Among 8 crystals that contain gold, a crystal with a bulk modulus of 91.3 GPa, within 3.0 GPa, was sought. The bulk modulus was calculated for one candidate at a time with PET-OMat-S in UPET.

For each candidate, the volume per atom is available from earlier calculations and is given in the following table.

```
candidate      structure  volume per atom (Å³)
Al5Co4Au              Cm                13.674
AuSnTeSe             R3m                25.663
CuAuPd2             P3m1                15.231
Ca3AgAu2Sb2P          Pm                23.347
LiAuIr              Imma                17.905
AuSn2Sb            P-3m1                27.602
AgAu7              Fm-3m                17.919
Sr2Au3PdGe4   I2_12_12_1                21.713
```

Within crystals that contain gold, earlier results link a larger volume per atom to a lower bulk modulus in most cases. The candidates were chosen on this basis.

1. The search starts with Al5Co4Au, which gives 141.8 GPa.
2. Too high. Moving to a larger volume per atom, the next candidate is AgAu7 (17.919 Å³), which yields 127.1 GPa.
3. The value lies above the target. Sr2Au3PdGe4, whose volume per atom is larger at 21.713 Å³, was calculated next and gives 67.1 GPa.

The search ended without a match. From the results obtained and the selection rule, the target crystal is expected to have a volume per atom between 17.919 Å³ and 21.713 Å³, but none of the untried candidates falls in this interval. The closest value was obtained for Sr2Au3PdGe4, at 67.1 GPa.